# Search for the biaxial strain in the (100) plane that gives Co6Pd (C2/m) a target mean nearest-neighbour distance

The question is at which biaxial strain in the (100) plane the mean nearest-neighbour distance of Co6Pd (C2/m) reaches 2.46 Å, within 0.01 Å. Calculations with MEAM in LAMMPS answer it. The set of accessible settings is limited to -3, -2, -1 and 0 %.

The search starts at -3 %. The result is 2.43 Å.

The current value is too low. It is known that stretching a crystal usually moves its atoms apart. The next setting is chosen on that basis. The run uses -1 %. It gives 2.48 Å.

By a straight line through the last two points, the target lies near -1.8 %. -2 % is the nearest setting available. It yields 2.46 Å.

The condition is fulfilled. No further runs are needed.

The table that follows records each run of the procedure above in its order of execution.

```
strain (%)  mean nearest-neighbour distance (Å)
-3                                         2.43
-1                                         2.48
-2                                         2.46
```